Among 13 crystals of space group Pm-3m, one with a volume per atom of 14.7 Å³, within 0.5 Å³, was sought. Candidates were calculated one after another with PBE, using VASP.

The candidates are listed below with their known mean atomic mass.

\begin{tabular}{lr}
\hline
candidate & mean atomic mass (u) \\
\hline
MgPd3B3 & 54 \\
ScPt3B & 128 \\
In3O2 & 75 \\
Na3OF & 21 \\
ZnIr3C4 & 86 \\
Tm3BF & 107 \\
GaAl3As4 & 56 \\
Sn4Te & 120 \\
Ge4N & 61 \\
Al3N2 & 22 \\
Si3N2 & 22 \\
Hf3NbO & 129 \\
Si6C & 26 \\
\hline
\end{tabular}

Earlier results for crystals of space group Pm-3m showed that those with a higher mean atomic mass mostly had a larger volume per atom, and this guided the choice of candidates.

The calculation for Ge4N, the starting candidate, gave 17.4 Å³. To bring the value down, GaAl3As4 was calculated next, its mean atomic mass being 56 u and thus lower. The result was 18.9 Å³. The result for GaAl3As4 moved away from the target, against the rule of thumb, so the mean atomic mass was not all that counted. Since the value exceeded the target, the next candidate was Al3N2, with a lower mean atomic mass of 22 u. Its result was 12.6 Å³. Drawing a straight line through the previous two results pointed to a mean atomic mass of about 33 u. Among those left, Si6C (26 u) was closest. Its result was 14.9 Å³. As this crystal met the target of 14.7 Å³, it was taken as the result of the search.